Search for the biaxial strain in the (0001) plane that sets the minimum direct gap of MgSiO3 (R-3)

For MgSiO3 (R-3), the biaxial strain in the (0001) plane is sought at which the minimum direct gap equals 5.637 eV to within 0.060 eV. Each run uses PBEsol in the unnamed plane-wave code. Calculations are available only at -1.5, 0, +1.5 and +3 %.

At 0 %, the first run yields 6.140 eV. The result is too high. With only one point the direction is unknown, so the next run is at +3 %, giving 5.211 eV. The last two runs, joined by a straight line, point to about +1.6 %. At +1.5 %, the nearest available setting, the result is 5.679 eV. The result lies within the tolerance, so the search stops here.